Among 12 sodium-doped crystals, a crystal with a change in volume per atom of -1.2 % ± 0.1 % is sought. Candidates are calculated one by one with PBEsol in VASP. For each candidate, the distance to the site's neighbours from earlier calculations is as follows.

<table>
<tr><th>candidate</th><th>crystal structure</th><th>defect</th><th>mean distance to neighbours (Å)</th></tr>
<tr><td>SrF2</td><td>fluorite</td><td>Na-doped, cell of 24 atoms</td><td>2.5246</td></tr>
<tr><td>ZrTi2N3</td><td>I4/mmm</td><td>Na-doped, cell of 30 atoms</td><td>2.2723</td></tr>
<tr><td>Cu2ZnSnSe4</td><td>I-42m</td><td>Na-doped, cell of 32 atoms</td><td>2.7138</td></tr>
<tr><td>SrLi2</td><td>cubic Laves</td><td>Na-doped, cell of 48 atoms</td><td>3.7695</td></tr>
<tr><td>TaWMoN3</td><td>P3m1</td><td>Na-doped, cell of 24 atoms</td><td>2.2881</td></tr>
<tr><td>KB3H3</td><td>Fm-3m</td><td>Na-doped, cell of 56 atoms</td><td>3.0805</td></tr>
<tr><td>MgCdHgTe3</td><td>P3m1</td><td>Na-doped, cell of 24 atoms</td><td>2.9354</td></tr>
<tr><td>Ba2TaGaO6</td><td>Fm-3m</td><td>Na-doped, cell of 40 atoms</td><td>2.8405</td></tr>
<tr><td>KLaHf2O6</td><td>I-42m</td><td>Na-doped, cell of 40 atoms</td><td>3.1203</td></tr>
<tr><td>Ba2TiMnO6</td><td>Fm-3m</td><td>Na-doped, cell of 40 atoms</td><td>2.7538</td></tr>
<tr><td>KBrO4</td><td>I4_1/a</td><td>Na-doped, cell of 24 atoms</td><td>2.7450</td></tr>
<tr><td>LiH</td><td>rock salt</td><td>Na-doped, cell of 54 atoms</td><td>2.1447</td></tr>
</table>

For sodium-doped crystals, earlier results indicate that the change in volume per atom is mostly smaller when the distance to the site's neighbours is larger. This is used to select candidates.

First, Na-doped MgCdHgTe3 is calculated, giving 1.1 %.

The result is too high. Na-doped SrLi2, with a larger distance to the site's neighbours of 3.7695 Å, follows and gives -1.2 %.

With a deviation from -1.2 % inside the tolerance, this crystal is the one sought.